**Pressure as a means to set the mean nearest-neighbour distance of AgCl (rock salt)**

At which pressure does the mean nearest-neighbour distance of AgCl (rock salt) come to 2.7578 Å, within 0.0050 Å? This is answered with revTPSS in VASP 6.6.1. The available runs are limited to 0, 2, 4, 6 and 8 GPa.

The first setting is 4 GPa. It gives 2.6992 Å.

The result so far is too low. Since pressure usually brings the atoms closer together, the next setting is 2 GPa. It gives 2.7270 Å.

A straight line through the last two points crosses the target at about -0.2 GPa. The run at 0 GPa, the nearest setting, gives 2.7605 Å.

The result is close enough to the target. The search took three runs.